Which of 14 crystals of space group Pnnm has a Young's modulus of 105 GPa, within 5 GPa? To answer this, we run PET-OMat-S calculations in UPET, one candidate at a time.

The table below lists the formation energy for each candidate, taken from earlier calculations.

```
candidate  formation energy (eV/atom)
Rh2B                            -0.27
NiAg3                            0.17
Ag2B                             0.76
NiCuGe2                         -0.09
CrGeTe2                          0.00
CoCuGe2                         -0.05
Ag3Pt                           -0.01
PtAs2                           -0.49
IrTe2                           -0.23
CoNiAs2                         -0.26
CuPtSn2                         -0.34
Pt2B                            -0.26
CuAuSn2                         -0.12
FeHSe2                          -0.12
```

To choose the next candidate, I rely on earlier results for crystals of space group Pnnm: those with a higher formation energy mostly have a lower Young's modulus.

1. Our first calculation treats Ag3Pt and gives a Young's modulus of 98 GPa.
2. Since the last value is too low, the next candidate is CoCuGe2, with a lower formation energy of -0.05 eV/atom. We obtain 108 GPa.

This matches 105 GPa within the tolerance, so the search ends here after two runs.